### Picking a crystal from the crystals of two elements by its minimum direct gap

Question for this entry: which of the 17 crystals of two elements reaches a minimum direct gap of 3.01 eV (within 0.20 eV)? Each candidate gets its own HSE06 calculation in the unnamed plane-wave code. All geometries come from an earlier relaxation with PBEsol.

For each candidate I already have the mean atomic mass:

```
candidate         mean atomic mass (u)
CaTe (NiAs type)                    84
WO3 (P6/mmm)                        58
La2O3 (P-3m1)                       65
NiF2 (rutile)                       32
Y2S3 (P-3m1)                        55
Li2O (Pn-3m)                        10
Si7Ge (Pmm2)                        34
GeO2 (P4_2/mnm)                     35
Si3Ge (Cm)                          39
Cu2Se (Pn-3m)                       69
BaO2 (I4/mmm)                       56
Y2O3 (Ia-3)                         45
In2O3 (Pnma)                        56
PbSe (rock salt)                   143
MgO (rock salt)                     20
MgS (NiAs type)                     28
Sc2O3 (R-3)                         28
```

Previous results for crystals of two elements link a higher mean atomic mass with a smaller minimum direct gap in most cases, and I choose the next candidate with that in mind. I started with MgS and got 4.74 eV. Too high. I moved to BaO2, whose mean atomic mass is higher (56 u), and got 3.82 eV. The linear estimate from the last two results is a mean atomic mass of about 81 u. The closest remaining candidate is CaTe, at 84 u, which gives 2.78 eV. The last two results point, along a straight line, to a mean atomic mass near 78 u. I ran Cu2Se, whose mean atomic mass is 69 u, and got 2.98 eV. Good enough: this crystal meets the target, and it took four runs.